We have been working through 10 crystals of space group P-6m2 to find one with an elastic constant C12 of 160.09 GPa, within 5.00 GPa, by calculating the elastic constant C12 of each candidate in turn with PET-MAD-S 1.6 in UPET 0.3.1.

Earlier calculations have already given the volume per atom for every candidate, and these values are collected in the following table.

```
candidate  volume per atom (Å³)
KSnPBr2                    31.8
InTl3C3                    20.0
CsSr2AsI2                  40.8
W2SiB                      13.0
CuPd2Sb                    18.1
Nb2Mo3N5                   10.4
Mg2IBr3                    33.0
HfVN2                      10.0
BaAlGe                     28.3
TiNb2MoN4                  10.4
```

The selection was guided by the trend seen earlier for crystals of space group P-6m2, in which a larger volume per atom mostly comes with a lower elastic constant C12.

A first calculation, for Mg2IBr3, yielded an elastic constant C12 of 31.02 GPa.

With the value below the target, we moved to HfVN2, whose volume per atom of 10.0 Å³ is smaller, and found 162.12 GPa.

This is the crystal that was sought, so the search ended here after two runs.